Among 12 crystals of four elements, I wanted to find one with a Debye temperature of 211 K, allowing 10 K. Rather than calculating all of them, I computed the Debye temperature with MACE-MPA-0 in MACE for one candidate after another. The candidates and their known mean atomic masses are as follows.

| candidate | mean atomic mass (u) |
|---|---|
| HfTa2Nb2N5 (I4mm) | 79.6 |
| Cd2SiSnN4 (Pc) | 53.5 |
| CoNi2Ru2Si10 (Imm2) | 44.0 |
| Sc8GaInN10 (P-1) | 34.2 |
| MgZnCd2Se4 (I-4) | 78.8 |
| NiAuSnSb (P3m1) | 124.0 |
| TiTaNb5N7 (Cm) | 56.5 |
| Li4HgRh2Pb (R3m) | 80.2 |
| Hf2NbSiC4 (P3m1) | 65.8 |
| MnFe2Ni6Pt3 (Pmm2) | 92.0 |
| HfTaNb2Si8 (Imm2) | 64.2 |
| BaSrTa2O6 (Amm2) | 68.3 |

My choice is guided by earlier results for crystals of four elements, in which those with a higher mean atomic mass mostly show a lower Debye temperature.

The search starts with HfTaNb2Si8. Its Debye temperature is 481 K. This is too high, so I turned to a crystal with a higher mean atomic mass: MnFe2Ni6Pt3, whose mean atomic mass is 92.0 u. It gives 404 K. The result is above the target. Moving to a higher mean atomic mass, I took NiAuSnSb, at 124.0 u, which gives 216 K. This is the crystal I was looking for, so the search ends here, after three runs.